Control of the lattice parameter a of PdTe2 (CdI2 type) by pressure

At which pressure does the lattice parameter a of PdTe2 (CdI2 type) reach 3.99 Å, within 0.01 Å? We answer this with r2SCAN calculations in GPAW. Calculations are available only at 0, 1.5, 3 and 6 GPa.

Starting at 0 GPa gives 4.06 Å.
The current value is too high, and pressure usually shortens the lattice parameters. The search therefore moves to 1.5 GPa, with 4.04 Å.
The linear estimate is about 5.3 GPa. Its nearest available setting, 6 GPa, returns 3.99 Å.
This is within tolerance, and the search ends.